We require the pressure that brings the lattice parameter c of Si3Ge2SnC2 (Pm) to 7.980 Å (tolerance 0.010 Å). Runs were made with VASP at the r2SCAN level. For this study, calculations are possible at 0, 5, 10, 15 and 20 GPa and at no other setting.

We began at 0 GPa, which gives 8.082 Å.

With the current result too high, the search moves to 10 GPa, because pressure usually shortens the lattice parameters. The new value is 7.911 Å.

A straight line through the last two runs reaches the target at about 6.0 GPa. The nearest available setting is 5 GPa, which gives 7.983 Å.

The value falls within tolerance, which concludes the search after three runs.